The target is a minimum direct gap of 4.005 eV for AlP (zinc blende), within 0.020 eV. The setting to vary is pressure. Each run uses G0W0@LDA in ABINIT. The structures came from an earlier relaxation. That relaxation used PBE. The settings at which a calculation may be performed are restricted to 0, 1, 2 and 3 GPa.

Start at 0 GPa. The result is 3.808 eV.
The first value was too low. It came from a setting at the end of the range. Every other setting lies on the same side. We try 2 GPa and get 4.018 eV.
The target is met within the tolerance. That ends the search after two runs.
An interpolation between the runs gives a setting of about 1.88 GPa for exactly 4.005 eV.